# Locating a crystal of required formation energy among crystals of space group P31c

Among 8 crystals of space group P31c we look for a crystal whose formation energy is −1.16 eV/atom to within 0.03 eV/atom. Each candidate is calculated separately with PET-OMat-S, using UPET. The table below gives the mean nearest-neighbour distance of every candidate, taken from earlier calculations.

| candidate | mean nearest-neighbour distance (Å) |
|---|---|
| Zn3SiGe2C3S3 | 2.07 |
| Mg3SiGe2N6 | 1.83 |
| Si3As4 | 2.39 |
| Ge3N4 | 1.85 |
| Si3Sb4 | 2.63 |
| Si3P4 | 2.25 |
| Sn3N4 | 2.05 |
| Si3N4 | 1.74 |

For crystals of space group P31c, earlier results indicate that a larger mean nearest-neighbour distance mostly goes with a higher formation energy. The search uses this relation.

We start with Si3P4, which gives −0.02 eV/atom.

The value is too high. Moving to a smaller mean nearest-neighbour distance, we calculate Si3N4, whose mean nearest-neighbour distance is 1.74 Å, and obtain −1.16 eV/atom.

Its result lies within the tolerance, so this is the crystal that was looked for.